The task is to find, among 10 crystals that contain carbon, a crystal whose bulk modulus is 296.3 GPa within 6.0 GPa. We use PET-OMAD-S in UPET 0.3.1 and calculate one candidate after the other. For each candidate, the formation energy is known from earlier calculations, as shown in the table.

\begin{tabular}{lrr}
\hline
candidate & structure & formation energy (eV/atom) \\
\hline
Ta5Nb3C8 & R3m & -0.67 \\
HfTa2Si3C6 & P3m1 & -0.01 \\
Li4Al3GaC4 & P-43m & -0.07 \\
Hf2NbCN2 & I4mm & -1.44 \\
RuC2 & Pmmn & 0.51 \\
Ta3C2 & R3m & -0.60 \\
Ta2NbC3 & C2/m & -0.67 \\
VGaC2 & Cm & 0.41 \\
Si5SnC2 & Cm & 0.28 \\
HfNbC2 & P-6m2 & -0.22 \\
\hline
\end{tabular}

Among crystals that contain carbon, earlier results show the bulk modulus mostly falling as the formation energy rises: a higher formation energy usually means a lower bulk modulus. This guides the search.

First we calculate Ta3C2 and obtain 247.9 GPa.

We need a higher result, which points to a lower formation energy. Ta5Nb3C8, with −0.67 eV/atom, gives 292.8 GPa.

This is within the tolerance, so this crystal is the one we were looking for.